### Search over biaxial strain in the (11-20) plane for a chosen minimum direct gap in Li2TaNbO6 (R3)

This section records a search for the biaxial strain in the (11-20) plane that brings the minimum direct gap of Li2TaNbO6 (R3) to 3.451 eV, with a tolerance of 0.005 eV. All runs use PBE in VASP. Calculations are available only at the following settings: 0, +0.5, +1 and +1.5 %.

The first setting tried is 0 %, and the value there is 3.547 eV.

The first run was made at a setting at one end of the range, and its value was too high, so only settings on one side remain. The next run therefore uses +0.5 %, which gives 3.514 eV.

A linear estimate from the last two runs puts the target at about +1.45 %. The closest setting available is +1.5 %, and it gives 3.452 eV.

That is close enough to 3.451 eV, and no further runs are made. In total three runs were needed.